Finding the strain along [001] under uniaxial stress that gives SiO2 (Pna2_1) a target density

This search looks for the strain along [001] under uniaxial stress that brings the density of SiO2 (Pna2_1) to 2.08 g/cm³ within 0.01 g/cm³, using VASP 6.6.1 with PBE. You can choose from -3, -1.5, 0, +1.5 and +3 %. Other settings cannot be run.

The first run, at 0 %, gives 2.14 g/cm³.

The result so far is too high. Since stretching a crystal usually lowers its density, the next run moves to +3 %, which gives 2.08 g/cm³. This is within the tolerance of the target, so the search stops here.